**Searching among crystals that contain nitrogen for a target density**

To find which of 12 crystals that contain nitrogen reaches a density of 9.8 g/cm³ within 0.4 g/cm³, the candidates are calculated one by one with PBEsol in GPAW.

The mean atomic mass is already known for every candidate and is listed below.

\begin{tabular}{lr}
\hline
candidate & mean atomic mass (u) \\
\hline
Zn3MoN4 (Pmn2\_1) & 43.5 \\
YScAlN3 (Imm2) & 33.8 \\
ScTi3N4 (Pm-3m) & 30.6 \\
TaN (NiAs type) & 97.5 \\
Ge2SiN4 (Cc) & 32.8 \\
Hf2TiN3 (P-3m1) & 74.5 \\
ScAl4InN6 (Cm) & 29.3 \\
RbC2N3 (Pbcm) & 25.3 \\
TaWCN (R3m) & 97.7 \\
CaGeN2 (I-42d) & 35.2 \\
NbMo2CN2 (P-6m2) & 54.1 \\
Nb4WCN4 (P3m1) & 62.4 \\
\hline
\end{tabular}

Earlier results for crystals that contain nitrogen show that those with a higher mean atomic mass mostly have a higher density. This guides the choice among the candidates.

For NbMo2CN2, the first candidate, the density comes out as 8.8 g/cm³.

With the value too low, Hf2TiN3 follows, having a higher mean atomic mass of 74.5 u. It gives 11.5 g/cm³.

A straight line through the last two results puts the target at a mean atomic mass of about 61.7 u. Of the candidates left, Nb4WCN4 comes nearest at 62.4 u, and it gives 9.8 g/cm³.

With this result inside the tolerance, the search among crystals ends after three runs.